# The thickness of a film with (100) faces at which MnCoB2 (Pmn2_1) reaches a given surface energy

The task is to find the thickness of a film with (100) faces at which MnCoB2 (Pmn2_1) has a surface energy of 2.718 J/m², within 0.010 J/m². The runs use SevenNet-l3i5 in SevenNet. The set of possible settings is fixed. It consists of 4.5, 6, 7.6 and 9.1 Å.

The first run is at 9.1 Å. It gives 2.635 J/m².

A value that is too low at an end setting leaves one direction open. The search takes that direction. 7.6 Å gives 2.640 J/m².

The value moved toward the target but did not reach it. A run further on, at 6 Å, gives 2.717 J/m².

The value 2.717 J/m² at 6 Å is within tolerance. The search ends after three runs.